Out of 11 crystals of space group P3m1, one with a minimum direct gap of 1.09 eV is wanted, within 0.07 eV. The minimum direct gap of each candidate is calculated separately, with PBEsol in VASP.

For each candidate, the volume per atom has been calculated before. These values are collected in the table below.

| candidate | volume per atom (Å³) |
|---|---|
| MgHg2PbS4 | 26.69 |
| Zn2CdS3 | 20.99 |
| Mg4Hg2SeS5 | 24.04 |
| Al2InSbAs2 | 26.68 |
| Zn4Te3Se | 26.56 |
| Al2BSbP2 | 19.76 |
| SrTiO3 | 12.33 |
| ZnBe3Se4 | 18.27 |
| MgZnSnO3 | 14.15 |
| AlGaAsP | 21.50 |
| CdPb2SeS2 | 24.48 |

For crystals of space group P3m1, earlier results indicate that the minimum direct gap is mostly smaller where the volume per atom is larger. The choice of candidates follows this trend.

The first candidate is CdPb2SeS2, and its minimum direct gap comes out at 0.53 eV.

Since the value is too low, the next choice is Zn2CdS3, with a smaller volume per atom of 20.99 Å³. The result is 1.41 eV.

A linear estimate from the last two results places the target near a volume per atom of 22.26 Å³. The closest remaining candidate is AlGaAsP (21.50 Å³), which gives 1.16 eV.

The result lies within the tolerance, which makes this the crystal the search set out to find.